Identifying, among films that contain palladium, a crystal with a specified maximum atomic spin moment

The search covers 13 films that contain palladium, of which one with a maximum atomic spin moment of 3.110 μB, to within 0.100 μB, is required. Each candidate is calculated individually with r2SCAN in VASP. Prior to these calculations, all structures were relaxed with PBE.

The density of states near the Fermi level of each candidate is known from earlier calculations and is listed below.

| candidate | crystal structure | film | DOS within 0.2 eV of the Fermi level (states/eV per atom) |
|---|---|---|---|
| Ni3Pd(111) | Cu3Au type | 4.2 Å | 1.2 |
| FePd(11-20) | R-3m | 9.5 Å | 0.7 |
| MnCoPd2(110) | Pmmm | 4.4 Å | 0.5 |
| Pd5Ru(10-10) | – | 14 Å, Ru at the surface | 1.1 |
| CoNi3Pd2(010) | Amm2 | 5.6 Å | 1.1 |
| Ni2Pd(10-10) | CdI2 type | 11.4 Å | 1.0 |
| Ni3Pd2(001) | C2/m | 10.9 Å | 1.1 |
| Fe2Ni2Pd(100) | – | 7 Å, Pd at the surface | 0.8 |
| Co2Pd(11-20) | CdI2 type | 3.9 Å | 0.9 |
| Fe3Pd(111) | Cu3Au type | 6.5 Å | 1.1 |
| Ni3Au3Pd2(111) | – | 8 Å, Au at the surface | 0.8 |
| FePd3(111) | Cu3Au type | 9.0 Å | 0.6 |
| CoNiPd(11-20) | P3m1 | 5.3 Å | 0.9 |

In earlier results for films that contain palladium, the density of states near the Fermi level and the maximum atomic spin moment mostly move in opposite directions, those with a higher density of states near the Fermi level having a smaller maximum atomic spin moment. This serves as a guide to the choice.

1. The search begins with FePd(11-20), whose maximum atomic spin moment is calculated to be 3.218 μB.
2. Since the value exceeds the target, the next candidate should have a higher density of states near the Fermi level. The choice falls on Fe2Ni2Pd(100) (0.8 states/eV per atom), which gives 3.160 μB.

This crystal is therefore the one sought, and the search ends.